This memo reports a search for the share of In replaced by Ga at which In8Se5S3 (single layer) has a band gap of 2.211 eV, to within 0.010 eV. All runs use HSE03 in VASP. Prior to the calculations, each structure was relaxed with PBE. Only the following settings can be checked: 0, 25, 50, 87.5 and 100 %.

First, at 87.5 %: 2.444 eV.

A second point is needed to find the direction, as the value is too high. At 50 % it is 2.212 eV. Since this is within tolerance, the search ends after two runs.